We have 11 crystals of space group P3m1 that contain silver and want one whose basal-plane product of resistivity and mean free path is 11.769 ×10⁻¹⁶ Ω m², give or take 0.400 ×10⁻¹⁶ Ω m². We calculate the basal-plane product of resistivity and mean free path for one candidate after another with r2SCAN in the unnamed code. Earlier calculations already give the volume per atom of each candidate, so we list them here.

| candidate | volume per atom (Å³) |
|---|---|
| AlAg | 16.556 |
| In2CuAg | 19.775 |
| TiGa2Ag | 16.967 |
| Cu2AgRh | 13.630 |
| CuAgSn2 | 20.806 |
| CuAgRhIr | 14.256 |
| GaCuAg | 15.016 |
| Ti2AlAg | 16.787 |
| TiAl2Ag | 16.425 |
| AgRh | 15.391 |
| TiIn2Ag | 20.808 |

Among crystals of space group P3m1 that contain silver, a larger volume per atom mostly goes with a larger basal-plane product of resistivity and mean free path, judging by earlier results. That guides our choice here. Our first calculation, for TiIn2Ag, gives a basal-plane product of resistivity and mean free path of 16.621 ×10⁻¹⁶ Ω m². That lands too high. We choose Ti2AlAg, which has a smaller volume per atom of 16.787 Å³, and get 16.942 ×10⁻¹⁶ Ω m². Here Ti2AlAg pulls us away from the target, contrary to what volume per atom suggests. So volume per atom is not all that matters, and we continue. Since we're above the target, we try Cu2AgRh, with its smaller volume per atom of 13.630 Å³. It gives 6.549 ×10⁻¹⁶ Ω m². Fitting a straight line to the last two results, we land at a volume per atom of roughly 15.216 Å³. Among those left, AgRh is closest with 15.391 Å³, and it gives 7.147 ×10⁻¹⁶ Ω m². That is too low, so we pick a crystal with a larger volume per atom: AlAg, at 16.556 Å³, which gives 11.625 ×10⁻¹⁶ Ω m². So this is the crystal we are looking for, and we stop after five runs.